The question is at which share of Se replaced by Bi the film height of WSeS (sheet) reaches 3.237 Å, within 0.030 Å. This is answered by calculations with r2SCAN in VASP. Only a fixed set of settings can be used for the runs, namely 0, 8.33, 14.29 and 25 %.

A first calculation was made at 25 %, giving 3.736 Å. A result that is too high at the edge of the range leaves only one direction open. Accordingly, 14.29 % was chosen next, giving 3.727 Å. The last step went the right way but not far enough, so 8.33 % is tried next. It gives 3.722 Å. The direction was correct but the step was too short. At 0 %, further along, 3.223 Å is obtained. The result is close enough to the target of 3.237 Å, and four runs were needed in total.